Which of these 14 crystals of space group Pmm2 that contain platinum has a volume per atom of 12.45 Å³, within 0.20 Å³? I calculated the volume per atom one candidate at a time with PBE in VASP. Each candidate's mean atomic mass is already available. The list:

| candidate | mean atomic mass (u) |
|---|---|
| Fe3CoNi4Pt4 | 103 |
| NiCu2Pt | 95 |
| Ta5NbPtIr | 173 |
| Fe3CoNi5Pt3 | 92 |
| MnFe2Pt | 90 |
| Mn4Fe3CoPt4 | 102 |
| Co4NiCu5Pt2 | 84 |
| KYPt2Sb2 | 127 |
| MnCoPdPt | 104 |
| Ag2PtIr | 151 |
| PtRu11 | 109 |
| AgPt2IrMo4 | 134 |
| V3CrNi10Pt2 | 74 |
| Zn5Pt3 | 114 |

Earlier results for crystals of space group Pmm2 that contain platinum show that those with a higher mean atomic mass mostly have a larger volume per atom as well. That guides which candidate to try.

1. Mn4Fe3CoPt4 goes first and comes out at 13.97 Å³.
2. The result is above the target, so the next candidate should have a lower mean atomic mass. MnFe2Pt has 90 u and comes out at 13.43 Å³.
3. That's too high, so next is a crystal with a lower mean atomic mass: Co4NiCu5Pt2, at 84 u. It gives 12.31 Å³.

This result fits, so this crystal is the answer and the search ends.